### Search over the strain along [001] under uniaxial stress for a specified transverse strain in Ti4CN3 (P4/mmm)

For Ti4CN3 (P4/mmm), we look for the strain along [001] under uniaxial stress giving a transverse strain of -0.27 %, accepting results within 0.06 %. The calculations use GFN1-xTB in tblite 0.8.0. Only the settings -2, -1, +1 and +2 % are available for runs in this workflow.

A first calculation at -1 % returns 0.29 %. Because a crystal that is stretched in one direction usually shrinks across it and the current value is too high, the workflow selects +1 % as the next setting. It returns -0.29 %. With this value inside the tolerance, the workflow finishes. Interpolated between runs, the exact value of -0.27 % corresponds to about +0.93 %.